Finding the thickness of a film with (110) faces that gives AgGaS2 (I-42d) a chosen band gap

Calculations with PBEsol, run in Quantum ESPRESSO 7.5, can tell us at which thickness of a film with (110) faces the band gap of AgGaS2 (I-42d) comes to 1.677 eV, within a tolerance of 0.030 eV. The calculations can only be carried out at a fixed set of settings, namely 4, 6, 8 and 10 Å.

The first run, at 6 Å, gives 1.812 eV. The value is above the target, but from one run we cannot yet tell which way the setting should change. A second run at 10 Å gives 1.669 eV. With this, the target of 1.677 eV is met within the tolerance, and no further runs are needed.